We determine the biaxial strain in the (0001) plane at which the minimum direct gap of MgSiN2 (R3m) reaches 1.17 eV within 0.03 eV, using PBE calculations in SIESTA 5.4.2. Calculations are available only at the following settings: -1.5, 0, +1.5 and +3 %.

The search starts at −1.5 %, giving 1.49 eV. With the first result, obtained at the end of the range, exceeding the target, the remaining candidates all lie on one side. +1.5 % follows and yields 1.17 eV. As this is within tolerance of the target value, no further runs are needed.